To find a crystal with an effective electron mass of 0.72 mₑ, within 0.03 mₑ, among 10 crystals that contain arsenic, we calculate the effective electron mass of the candidates one by one, with PBE in VASP 6.6.1. The table below gives the minimum direct gap of the candidates, as found in earlier calculations.

| candidate | structure | minimum direct gap (eV) |
|---|---|---|
| Li2TaAsO6 | P4/m | 1.5 |
| Ga7AsP6 | Imm2 | 1.3 |
| Al4GaSb2As3 | R3m | 0.3 |
| Al2InSbAs2 | Imm2 | 0.3 |
| Li2NbAsO6 | R-3 | 2.9 |
| Li2BiAsCl12 | P-1 | 0.5 |
| Al2In3As2P3 | R3m | 0.5 |
| BaSr2AsP | P4mm | 1.3 |
| Ba3AsPO8 | R3m | 4.3 |
| Al2Ga2InAs2P3 | Cm | 1.1 |

Among crystals that contain arsenic, a larger minimum direct gap has mostly gone with a larger effective electron mass in earlier results. We use this to decide which candidate to try.

Our first choice is Al4GaSb2As3. The result is 0.07 mₑ.

That is too low, so we turn to a crystal with a larger minimum direct gap: Li2NbAsO6, whose minimum direct gap is 2.9 eV. It gives 0.73 mₑ.

That matches the target of 0.72 mₑ, so this crystal is the one sought.